Which of 10 crystals that contain oxygen has a minimum direct gap of 2.893 eV, within 0.100 eV? To find out, we calculate the minimum direct gap for one candidate after another with SG4 in VASP 6.6.1. Structure relaxation was done separately with r2SCAN before the calculations shown here.

The following table lists the mean atomic mass of all candidates, which is already available.

```
candidate   structure  mean atomic mass (u)
HfGeN2O            Cc                 59.03
Nb2O5            C2/m                 37.97
SrTiO3            R3c                 36.70
AlIn2Cu3O6       C2/m                 45.27
Ba2Sr2P2O      I4/mmm                 75.41
CaTiO3            R3c                 27.19
MgTiO3            R3c                 24.03
CdTiO3            R3c                 41.65
GaIn2Cu3O6       C2/m                 48.83
ScIn2Cu3O6       C2/m                 46.77
```

Earlier results for crystals that contain oxygen show that those with a higher mean atomic mass mostly have a smaller minimum direct gap, and this guides which candidate to try next.

Starting with ScIn2Cu3O6, the minimum direct gap is 1.082 eV. Below target. The next choice is MgTiO3, with a lower mean atomic mass of 24.03 u. Its result is 3.611 eV. Fitting a straight line through the two most recent results gives a mean atomic mass of about 30.49 u, and the nearest remaining candidate, CaTiO3 at 27.19 u, yields 2.889 eV. This crystal therefore fulfils the search, which ends after three runs.